We want the volume per atom of Ga5In3As4N4 (P3m1) to come to 18.23 Å³, within 0.01 Å³, and ask which strain along [1-100] under uniaxial stress achieves this. The answer comes from PET-MAD-S 1.6 calculations in UPET. The choice is restricted to -1.5, -0.75, 0, +0.75 and +1.5 %, since these are the only settings at which a run can be made.

We begin at 0 % and obtain 18.34 Å³. So far the value is too high. Physics gives a clear hint here: stretching a crystal usually gives it more volume. Following that hint, we move to -1.5 % and obtain 18.23 Å³. This is within the tolerance, and the search ends here after two runs.